Finding a given change in volume per atom among point defects in crystals that contain hafnium

Which of 8 point defects in crystals that contain hafnium comes to a change in volume per atom of −2.37 %, give or take 0.10 %? To find out, PBE+D3(BJ) calculations in the unnamed plane-wave code are run for one candidate at a time.

Earlier calculations have already provided the distance to the site's neighbours of every candidate, summarised in the table that follows.

| candidate | crystal structure | defect | mean distance to neighbours (Å) |
|---|---|---|---|
| HfSe2 | CdI2 type | Nb-doped, cell of 27 atoms | 2.62 |
| Hf2SnSe6 | P-3m1 | N-doped, cell of 36 atoms | 2.07 |
| Hf2Te2SeS | Cm | As-doped, cell of 24 atoms | 2.63 |
| HfS2 | CdI2 type | N-doped, cell of 27 atoms | 2.05 |
| Zr2Hf3Se10 | P-3m1 | P-doped, cell of 45 atoms | 2.54 |
| ZrHf2Se6 | C2/m | Te-doped, cell of 54 atoms | 2.87 |
| HfTe2 | CdI2 type | Bi-doped, −2% biaxial strain in the (0001) plane, cell of 27 atoms | 2.99 |
| Hf3TeSe4S | P3m1 | Br-doped, cell of 36 atoms | 2.77 |

Among point defects in crystals that contain hafnium, a larger distance to the site's neighbours has generally gone together with a larger change in volume per atom in earlier results, which helps to decide which candidate to try.

First to be calculated is Br-doped Hf3TeSe4S, which comes out at −0.41 %. To bring the result down, a crystal with a smaller distance to the site's neighbours is needed, and N-doped Hf2SnSe6, with a distance to the site's neighbours of 2.07 Å, gives −2.11 %. Since the result lies above the target, the next candidate should have a smaller distance to the site's neighbours. The crystal N-doped HfS2, with 2.05 Å, gives −2.44 %. With this the result falls inside the tolerance, which identifies the crystal that was looked for.